Which of 13 crystals that contain aluminium has an effective hole mass of 3.170 mₑ, within 0.020 mₑ? We compute the effective hole mass one candidate at a time with LAK in VASP.

Below are the minimum direct gaps of the candidates, as found in earlier calculations.

```
candidate           minimum direct gap (eV)
Al2InSb3 (P3m1)                         1.0
ScAlN2 (P3m1)                           3.6
AlIn3B2N6 (Cm)                          1.1
Al2Ga3InN6 (P31m)                       2.8
Al2SbAs (P-4m2)                         1.3
AlGa3Sb4 (Cm)                           0.4
Al3As2P (I-4m2)                         2.5
Al6P5N (P31m)                           2.5
Al2InAs3 (P3m1)                         1.5
TaAlPb2O6 (P4/mmm)                      2.2
Al2InP3 (P3m1)                          2.8
YSc2Al2N5 (R3m)                         1.9
Al4As3P (Cm)                            2.5
```

Earlier results show that, for crystals that contain aluminium, the effective hole mass is mostly larger when the minimum direct gap is larger. This guides which candidate comes next.

The first candidate is Al2InAs3, with an effective hole mass of 0.243 mₑ. Since the value is too low, we pick ScAlN2 with its larger minimum direct gap (3.6 eV) and obtain 3.175 mₑ. That matches 3.170 mₑ within tolerance, and this crystal is the one looked for, found after two runs.